Locating a given electron affinity among single layers

Among 10 single layers, a crystal with an electron affinity of 4.28 eV, to within 0.10 eV, was sought. Candidates were calculated one after another with TPSS, using VASP 6.6.1. The atomic positions and cell shapes were taken from an earlier relaxation with rev-vdW-DF2. The table below gives the band gap of every candidate, as known from previous calculations.

<table>
<tr><th>candidate</th><th>band gap (eV)</th></tr>
<tr><td>GeSn3O4</td><td>2.91</td></tr>
<tr><td>CoCl2</td><td>0.99</td></tr>
<tr><td>BN</td><td>4.81</td></tr>
<tr><td>GeS</td><td>1.69</td></tr>
<tr><td>CrBr3</td><td>1.87</td></tr>
<tr><td>WMoS4</td><td>1.78</td></tr>
<tr><td>SnSb2Te4</td><td>0.66</td></tr>
<tr><td>Sb2Se3</td><td>0.87</td></tr>
<tr><td>TlAuI4</td><td>0.81</td></tr>
<tr><td>WTe2</td><td>1.12</td></tr>
</table>

Earlier results for single layers showed that those with a larger band gap mostly had a smaller electron affinity, and this guided the choice of candidates. The first candidate was TlAuI4, whose electron affinity came out as 5.20 eV. Being too high, the result led to the choice of GeS, a crystal with a larger band gap of 1.69 eV, which yielded 3.28 eV. A straight line through the last two results put the target at a band gap of about 1.23 eV. Of the candidates left, WTe2 came nearest, at 1.12 eV, and it gave 3.63 eV. The value lay below the target, so the search moved to a smaller band gap. For Sb2Se3, with 0.87 eV, the calculation gave 4.37 eV. This crystal matched the target of 4.28 eV, and the search ended after four runs.